We look for a crystal with a refractive index of 2.16 within 0.02 among 12 crystals that contain oxygen. Each candidate gets its own r2SCAN calculation in the unnamed code.

From earlier calculations we already know the band gap of every candidate. The table collects these values.

```
candidate,structure,band gap (eV)
GeO2,rutile,2.514
ZrHf3O8,Amm2,4.989
ScNbO4,I4_1/a,3.843
In2O3,R-3c,1.798
LuBO3,R-3c,5.749
HfSnO4,I4_1/a,3.833
ThZr2O6,C2/m,5.019
Ta2O5,Pmmn,2.862
K2TaNbO6,P4/mmm,1.998
LaAlO3,R-3c,4.386
Al2O3,R-3c,7.137
HgO,P3_221,1.727
```

Earlier results for crystals that contain oxygen show that those with a larger band gap mostly have a lower refractive index. We use this to guide the choice.

1. The search begins with Al2O3 and obtains 1.75.
2. We need a smaller band gap and take HfSnO4, with 3.833 eV. It returns 2.15.

This meets the target 2.16, so this crystal is the one we look for. The search ends after two runs.